The task is to find the biaxial strain in the (100) plane at which ZrHf2TiN4 (P2/m) has an in-plane stress of -9.559 GPa, within 0.900 GPa. For this, calculations are made with MACE-MPA-0 in MACE. For this question, the settings at which runs can be carried out are -2, -1, +1 and +2 %, and no others.

First, the calculation is run at -1 %, giving -4.602 GPa.
A value that is too high has been obtained. As more stretching needs more tensile stress, the next run is made at -2 %. This run yields -9.393 GPa.
The result is close enough to the target, -9.559 GPa, and no further runs are needed. In total, two runs were made.